**Screening crystals of four elements by band gap**

This search goes through 9 crystals of four elements to find one with a band gap of 2.588 eV within 0.060 eV. Candidates are calculated one by one using PBEsol+D3(BJ) in SIESTA 5.4.2. For every candidate, the mean atomic mass is known beforehand and listed here.

| candidate | structure | mean atomic mass (u) |
|---|---|---|
| In4BSb2P3 | Cm | 80.65 |
| Cd3HgSe2S2 | Pmm2 | 94.99 |
| Cd2HgSeS2 | Cm | 94.75 |
| Cd3BrCl3F2 | Fmm2 | 62.39 |
| AlInSbP | P-4m2 | 73.63 |
| In4Sb2AsP | Pm | 101.09 |
| Mg3Zn3Te5S | P3m1 | 78.26 |
| GaInAsP | Pmm2 | 72.61 |
| MgCd3Se2S2 | R3m | 72.95 |

Within crystals of four elements, earlier results link the two properties. Crystals with a higher mean atomic mass mostly have a smaller band gap, and we pick the next candidate with this in mind. The search begins with AlInSbP. Its band gap is 0.234 eV. That is too low, so we move to a crystal with a lower mean atomic mass: Cd3BrCl3F2, at 62.39 u. It gives 2.586 eV. This is the crystal we were looking for, so the search stops here.